Using UPET 0.3.1 with PET-MAD-S 1.6, we search for the pressure giving Co2Ge (P6_3/mmc) a lattice parameter c of 4.875 Å, within 0.004 Å. We can run at 0, 2, 4, 6 and 8 GPa only.

We start at 0 GPa and obtain 4.956 Å. So far the result is too high. Given that pressure usually shortens the lattice parameters, 2 GPa is the natural next step, and it gives 4.934 Å.

The linear estimate from the last two runs is about 7.4 GPa. At 8 GPa, the nearest setting available, the result is 4.877 Å. Since this falls within the tolerance, no further run is needed.